**Crystals of space group Amm2: screening for a target longitudinal speed of sound**

Which of 11 crystals of space group Amm2 has a longitudinal speed of sound of 5.534 km/s, within 0.100 km/s? We calculate the longitudinal speed of sound one candidate at a time with PBEsol in VASP. For each candidate, the mean nearest-neighbour distance is already known from earlier calculations:

```json
[
  {"candidate": "GaIn3Sb2P2", "mean nearest-neighbour distance (Å)": 2.5617},
  {"candidate": "In4As3P", "mean nearest-neighbour distance (Å)": 2.5949},
  {"candidate": "Sr3CaZn2N4", "mean nearest-neighbour distance (Å)": 2.0839},
  {"candidate": "Ca2ZnAg", "mean nearest-neighbour distance (Å)": 2.9026},
  {"candidate": "Al3GaSb3As", "mean nearest-neighbour distance (Å)": 2.5725},
  {"candidate": "Al4As3P", "mean nearest-neighbour distance (Å)": 2.4172},
  {"candidate": "NaNbO3", "mean nearest-neighbour distance (Å)": 2.0159},
  {"candidate": "V3CN2", "mean nearest-neighbour distance (Å)": 1.9257},
  {"candidate": "SnPbSb2Cl2O4", "mean nearest-neighbour distance (Å)": 2.3779},
  {"candidate": "RbNbO3", "mean nearest-neighbour distance (Å)": 2.0809},
  {"candidate": "Ga4As3P", "mean nearest-neighbour distance (Å)": 2.4049}
]
```

The choice follows a trend from earlier results for crystals of space group Amm2: where the mean nearest-neighbour distance is larger, the longitudinal speed of sound is mostly lower.

The first candidate is Ca2ZnAg, and its longitudinal speed of sound comes out at 3.793 km/s.

The result is too low, so we move to a crystal with a smaller mean nearest-neighbour distance: In4As3P, with 2.5949 Å. It gives 4.177 km/s.

The last value lies below the target, so the next candidate needs a smaller mean nearest-neighbour distance. We choose Ga4As3P (2.4049 Å), which gives 5.153 km/s.

The linear estimate through the last two points is a mean nearest-neighbour distance of 2.3307 Å. The nearest candidate still open is SnPbSb2Cl2O4, with 2.3779 Å. The result is 3.803 km/s.

This time the rule of thumb fails: SnPbSb2Cl2O4 moves the result away from the target. We keep in mind that mean nearest-neighbour distance is not all that counts and go on. We are below the target and move to a smaller mean nearest-neighbour distance: RbNbO3, at 2.0809 Å, yields 5.597 km/s.

This crystal meets the criterion, and the search closes.